**Tuning the electron affinity of ZnCd2Te2Se (Imm2) by thickness of a film with (010) faces**

For ZnCd2Te2Se (Imm2), the thickness of a film with (010) faces that gives an electron affinity of 4.25 eV, within 0.01 eV, is sought with LDA calculations in the unnamed code. Only the settings 4.3, 6.5, 8.7 and 10.9 Å are available for runs.

At 10.9 Å, the result is 4.29 eV.

The first run used the extreme setting and gave a value that is too high, so only settings on one side remain. The next is 8.7 Å, which gives 4.25 eV. This is within tolerance of the target, 4.25 eV, and the search ends after two runs.